This search covers 12 crystals that contain tantalum. The target is a formation energy of −2.57 eV/atom, with a tolerance of 0.10 eV/atom, and I calculate the candidates singly with r2SCAN in the unnamed code. I start from earlier calculations, which give the mean nearest-neighbour distance for every candidate:

```
candidate,mean nearest-neighbour distance (Å)
Ta2Nb3C5 (R-3m),2.2313
Ba2TaRuO6 (P4/mmm),2.1535
Ta3WC4 (Pm-3m),2.2187
LuYTa2O8 (C2),1.9565
TiTa4Mo5 (P4/mmm),2.7727
Ta3NbB4 (Pm-3m),2.2947
Ti3Ta3SiGe2 (P-62m),2.5879
CsLiTaNbO6 (R3m),1.9987
Ta3VN4 (P-6m2),2.1770
Ta8Ni3Pt (P422),2.5561
TaNb3B4 (Pm-3m),2.3011
TaNb2WC2 (P3m1),2.1675
```

Earlier results for crystals that contain tantalum indicate that the formation energy tends to be higher when the mean nearest-neighbour distance is larger, so I chose candidates with this in mind.

The first candidate is TiTa4Mo5, with a formation energy of −0.16 eV/atom. Above target, so the next candidate is Ta2Nb3C5, with a smaller mean nearest-neighbour distance of 2.2313 Å. It gives −0.72 eV/atom. Since the result is too high, I moved to LuYTa2O8, whose mean nearest-neighbour distance is smaller at 1.9565 Å. The result is −3.54 eV/atom. From a linear estimate over the last two runs, the mean nearest-neighbour distance should be about 2.0510 Å. The closest remaining candidate is CsLiTaNbO6 at 1.9987 Å, which gives −2.64 eV/atom. I therefore ended the search here, since this is the crystal I set out to find.